## Screening crystals that contain aluminium for a target value of the Debye temperature

From 9 crystals that contain aluminium, a crystal is to be identified whose Debye temperature is 419.93 K, within 8.00 K. The Debye temperature is obtained one candidate at a time from PBEsol calculations in the unnamed code.

The volume per atom of each candidate is known from earlier calculations and is listed below.

\begin{tabular}{lr}
\hline
candidate & volume per atom (Å³) \\
\hline
GaAlAs2 (P-4m2) & 22.762 \\
Al2In4AsP5 (Pmm2) & 24.018 \\
AlGa3Cd4As4S4 (R3m) & 23.558 \\
Ta2AlC (R3m) & 14.120 \\
AlCdBiTe (R3m) & 32.950 \\
Al3Cd (P-6m2) & 17.593 \\
Ti3Ta3Al2 (R32) & 16.571 \\
YAl3O6 (R3) & 9.607 \\
Mg2AlCuSe4 (I-42m) & 23.615 \\
\hline
\end{tabular}

Among crystals that contain aluminium, the Debye temperature has in earlier results mostly fallen as the volume per atom rises, and the search is guided accordingly.

The first crystal calculated is Al3Cd, with a result of 296.36 K.

To raise the result, the search moves to a smaller volume per atom: Ta2AlC, with 14.120 Å³, gives 454.47 K.

The last two results, joined by a straight line, point to a volume per atom of about 14.879 Å³. The nearest candidate left is Ti3Ta3Al2 (16.571 Å³), which gives 316.83 K.

Since the required volume per atom should lie between 14.120 Å³ and 16.571 Å³, as the results and the guiding rule indicate, and since no untried candidate has a volume per atom in that interval, the search closes without a result. The closest value found was Ta2AlC's, 454.47 K.